At which biaxial strain in the (001) plane does the minimum direct gap of AlInAs2 (P-4m2) come to 1.31 eV, within 0.01 eV? This was determined from G0W0@PBE calculations in VASP. All structures were relaxed with PBEsol before these calculations were carried out. Runs can only be performed at the following settings: 0, +0.75, +1.5 and +2.25 %.

A first calculation was made at 0 %, giving 1.36 eV.

The first run was made at an extreme of the available settings, and its result was too high. Only settings on one side therefore remain, so +0.75 % was tried next. This gave 1.34 eV.

The change was in the right direction but too small, so the next run was made further on, at +2.25 %. This gives 1.27 eV.

A linear estimate from the last two runs puts the target at about +1.39 %. The closest setting available, +1.5 %, was used and gives 1.31 eV.

The target is reached at +1.5 %, where 1.31 eV is obtained. This took four runs.